The task is to find the biaxial strain in the (001) plane at which InCo2Ni (I4/mmm) has a Fermi velocity of 2.08 ×10⁵ m/s, to within 0.01 ×10⁵ m/s. The calculations use PBE in SIESTA. Keep in mind that runs are possible only at -1.2, 0, +1.2 and +2.4 %.

The starting run at -1.2 % comes out at 2.18 ×10⁵ m/s. The first run used a setting at one end of the range, and its value came out too high. That leaves only settings on one side, so the next run uses +1.2 %, which gives 2.12 ×10⁵ m/s. A linear estimate from the last two runs puts the target near +2.8 %. We run at +2.4 %, the closest available setting, and get 2.08 ×10⁵ m/s. With this, we are within the tolerance of the target, and no further runs are needed.